### Finding the right pressure for a chosen band gap in ZnSnO2 (P4mm)

The question here is which pressure brings the band gap of ZnSnO2 (P4mm) to 1.17 eV, within 0.05 eV. We answer it with r2SCAN+rVV10 calculations in VASP. Runs are possible at 0, 1.5, 3, 4.5 and 6 GPa, and at no other settings.

We start at 6 GPa and get 0.78 eV.

The opening run sat at one end of the range of settings, and its value was too low. With only one direction left to explore, we move to 3 GPa, which produces 1.15 eV.

That is close enough, and the search ends.